Which of these 11 crystals that contain cadmium has an effective electron mass of 0.08 mₑ, within 0.02 mₑ? To find out, I calculate the effective electron mass for one candidate at a time with r2SCAN+D4 in VASP. Earlier calculations give the minimum direct gap for every candidate, as follows:

| candidate | minimum direct gap (eV) |
|---|---|
| CdHgS2 (P-4m2) | 0.6 |
| CdAs2 (I4_122) | 1.2 |
| MgCd2Te2Se (Cm) | 1.6 |
| CdTe (zinc blende) | 1.2 |
| Cd3Bi2S2Cl8 (C2/m) | 3.1 |
| Be4CdSe2S3 (R3m) | 2.5 |
| Zn3Cd2TeSe4 (Imm2) | 1.1 |
| Zn4CdSe2S3 (R3m) | 1.8 |
| Zn3CdTe2Se2 (Pm) | 1.2 |
| Mg4CdSe2S3 (R3m) | 2.8 |
| KCdF3 (cubic perovskite) | 5.6 |

In earlier results for crystals that contain cadmium, the ones with a larger minimum direct gap were mostly also the ones with a larger effective electron mass, and that guided the order of the search.

First came MgCd2Te2Se. Its effective electron mass came out at 0.14 mₑ. The value is too high, so the next choice was CdAs2, whose minimum direct gap is smaller at 1.2 eV. It came out at 0.22 mₑ. Here the rule of thumb failed: CdAs2 moved the result away from the target. Other things besides the minimum direct gap play a part, and the search went on. Since the result is above the target, I moved to a smaller minimum direct gap and took CdHgS2 (0.6 eV), which gave 0.08 mₑ. That matches the target of 0.08 mₑ within the tolerance, so this is the crystal I was looking for. It took three runs to find it.